Finding the biaxial strain in the (0001) plane that gives Ga4Se3S (P3m1) the minimum direct gap we want

We want the biaxial strain in the (0001) plane at which the minimum direct gap of Ga4Se3S (P3m1) reaches 1.46 eV, within 0.04 eV, and we find it with PBE+D3(BJ) calculations in GPAW with local orbitals. We can only run calculations at -3.6, -2.4, -1.2 and 0 %, so those are the settings we have to work with.

At 0 %, our first calculation gives 0.90 eV.

Starting at an end of the range, we get a value that is too low. That leaves one direction to search in. -2.4 % comes next and gives 1.48 eV.

We are within the tolerance now, so we can stop. In total it takes two runs.

An interpolation between the runs gives about -2.32 % for exactly 1.46 eV.